This search targets a volume per atom of 15.19 Å³ (within 0.05 Å³) for SiO2 (I-42d) by varying the biaxial strain in the (001) plane. All runs use PBEsol in VASP 6.6.1. For this question I was limited to -1, 0, +1 and +2 %.

A first calculation at 0 % results in 15.33 Å³. At this point my result was too high. It is known that stretching a crystal usually gives it more volume, so the next setting I chose was −1 %, and it yielded 15.08 Å³. The search ended without a match. Between the adjacent settings −1 % and 0 %, the result passes through 15.19 Å³, but neither run falls within the tolerance. Of the two, −1 % comes closest with 15.08 Å³. Interpolating linearly, I estimate that the target corresponds to about −0.6 %.